**Which of the crystals of space group P-4m2 reaches the wanted band gap**

This section follows a search through 12 crystals of space group P-4m2 for a band gap of 1.0 eV, with a tolerance of 0.1 eV, where each candidate was calculated in turn with PBE0 in PySCF. Each structure entered these calculations after a prior relaxation with PBEsol. The mean atomic mass, already known for each candidate, is listed in the following table.

\begin{tabular}{lr}
\hline
candidate & mean atomic mass (u) \\
\hline
Si3Sn & 50.7 \\
Hg2TeS & 140.2 \\
CuAgCl2 & 60.6 \\
GaInN2 & 53.1 \\
GaInSb2 & 107.0 \\
Al4AsP3 & 34.5 \\
Si3Ge & 39.2 \\
In2SbAs & 106.6 \\
Al4Bi3As & 101.2 \\
GaAlP2 & 39.7 \\
Cd2TeS & 96.1 \\
Hg2SeS & 128.1 \\
\hline
\end{tabular}

Since earlier results for crystals of space group P-4m2 mostly pair a higher mean atomic mass with a smaller band gap, candidates were chosen with this in mind.

The search begins with GaInSb2, which gives a band gap of 0.0 eV.

The value is too low, which points to a crystal with a lower mean atomic mass, and CuAgCl2, whose mean atomic mass is 60.6 u, yields 2.1 eV.

A linear estimate from the two latest results places the target near a mean atomic mass of 84.9 u, so Cd2TeS, whose mean atomic mass of 96.1 u is the closest among those remaining, is next. It gives 2.0 eV.

Since the result lies above the target, the next candidate has a higher mean atomic mass. It is In2SbAs, at 106.6 u, and it gives 0.0 eV.

A straight line through the last two results puts the target at a mean atomic mass of about 101.3 u. Of the candidates left, Al4Bi3As comes nearest, at 101.2 u, and it gives 1.3 eV.

No untried candidate lies in the range where the search now points. The results so far, read together with the guiding rule, indicate a mean atomic mass between 101.2 u and 106.6 u for the wanted crystal, and every candidate not yet computed lies outside it. The search therefore concludes here, with Al4Bi3As at 1.3 eV as the closest result.